**Finding the share of Si replaced by Sn that gives Si (diamond) a chosen mean nearest-neighbour distance**

The goal here is to find the share of Si replaced by Sn at which Si (diamond) has a mean nearest-neighbour distance of 2.70 Å, within 0.02 Å. We answer this with PBEsol, using Quantum ESPRESSO. You may choose only among 0, 37.5, 62.5, 87.5 and 100 %, since no other settings can be run.

The first run, at 100 %, gives 2.83 Å. The first run used a setting at one end of the range, and its value came out too high. Only settings on one side remain, so the next run uses 87.5 %. It gives 2.71 Å. Since this is close enough to 2.70 Å, the search is complete.